We search 12 crystals of space group R-3m that contain sulfur for one with a density of states near the Fermi level of 1.086 states/eV per atom, within 0.030 states/eV per atom, and calculate the density of states near the Fermi level with PBEsol in VASP 6.6.1 for one candidate at a time. For each candidate, the volume per atom is already known from earlier calculations:

```
candidate  volume per atom (Å³)
Zr2SN                     14.69
Na6CS                     19.45
TaVS2                     14.20
NbGaS4                    18.65
Ta2CS                     13.50
TiS                       14.64
Co3Ge2S2                  13.19
Pd3Bi2S2                  20.22
Fe2Ni3S2                  12.63
Ga3Pb2S2                  21.88
InCo3BiS2                 15.60
Cd2TeS                    23.35
```

The search relies on earlier results for crystals of space group R-3m that contain sulfur, in which a larger volume per atom mostly comes with a lower density of states near the Fermi level.

We start with Ga3Pb2S2, which gives 0.551 states/eV per atom. The result is too low, so we move to a crystal with a smaller volume per atom: InCo3BiS2, with 15.60 Å³. It gives 0.492 states/eV per atom. The result for InCo3BiS2 moves away from the target, against the rule of thumb, so volume per atom does not decide everything. We continue the search. To bring the value up, we take Co3Ge2S2, a crystal with a smaller volume per atom of 13.19 Å³. The result is 0.627 states/eV per atom. We are below the target and move to a smaller volume per atom: Fe2Ni3S2, at 12.63 Å³, yields 1.084 states/eV per atom. This crystal meets the criterion, and the search closes.